The question was at which strain along [110] under uniaxial stress ZrHfO4 (P-4m2) would have a mean nearest-neighbour distance of 2.066 Å, to within 0.001 Å. Calculations with PBE in VASP were used to answer it. We were able to run the calculations at -1.6, -0.8, 0, +0.8 and +1.6 % and at no other settings.

The search began at 0 %, with a result of 2.072 Å. At this point the value was too high. From physics, stretching a crystal usually moves its atoms apart. Following this, −1.6 % was run next and gave 2.065 Å. This met the target of 2.066 Å within the tolerance, so the search was complete. Interpolating between the runs, exactly 2.066 Å would have been reached at about −1.371 %.